The target is a density of 5.47 g/cm³ for SiGeO4 (Cmmm), with an accepted deviation of 0.02 g/cm³. The required biaxial strain in the (001) plane is found from a series of WC calculations in GPAW 26.7.0. Only the settings -3, -1.5, 0, +1.5 and +3 % are available for runs.

A first calculation at 0 % yields 5.24 g/cm³. The value obtained so far is too low. Since stretching a crystal usually lowers its density, the next run is made with -3 %, which gives 5.46 g/cm³. This result is accepted as within the tolerance, and the search is concluded.